Tuning the band gap of K2HgO2 (I4/mmm) by varying the biaxial strain in the (110) plane

The aim was a band gap of 2.10 eV for K2HgO2 (I4/mmm), within 0.01 eV, by varying the biaxial strain in the (110) plane. Calculations used PBE in SIESTA 5.4.2. Only -3, -2, -1 and 0 % are available as settings for the runs.

We started at 0 %. This gives 1.98 eV. The first run, at one end of the range of settings, gave a value below the target. All remaining settings lay on one side of it. We therefore ran -2 % next, which gave 2.06 eV. A straight line through the last two runs points to about -3.0 %. The run at -3 %, the nearest setting, gives 2.10 eV. The target was 2.10 eV, and this result is within the tolerance. The search ended after three runs.